## Which thickness of a film with (010) faces gives TiAl4W (Amm2) the density of states near the Fermi level I wanted

I wanted to find the thickness of a film with (010) faces at which TiAl4W (Amm2) has a density of states near the Fermi level of 0.85 states/eV per atom, give or take 0.01 states/eV per atom, and used PBE in GPAW to get there. My runs are limited to 3.9, 5.8, 7.7 and 9.6 Å, with nothing in between.

I started at 9.6 Å and got 0.67 states/eV per atom. A run at one limit of the range gave a value that is too low. The search can only move inward from there. Next comes 7.7 Å, with a result of 0.73 states/eV per atom.

The last step helped but wasn't enough, so I went further to 5.8 Å, which comes out at 0.82 states/eV per atom. The change was in the right direction, just too small, so the next run was at 3.9 Å, which gives 0.85 states/eV per atom. That meets the target within the tolerance, after four runs.